**Target density for Ag (hcp): search over strain along [0001] under uniaxial stress**

The aim is to find the strain along [0001] under uniaxial stress at which Ag (hcp) has a density of 9.989 g/cm³, to within 0.004 g/cm³. Calculations use PBE in GPAW. Calculations can be done at -1, -0.5, 0, +0.5 and +1 % only, which sets the resolution of the answer.

A first run at 0 % yields 10.027 g/cm³. The value so far is too high. Since stretching a crystal usually lowers its density, the next run moves to +0.5 %. It gives 10.007 g/cm³.

Drawing a straight line through the last two points gives about +0.95 %. The nearest setting we can use, +1 %, yields 9.987 g/cm³. The result is close enough to 9.989 g/cm³, and no further runs are needed.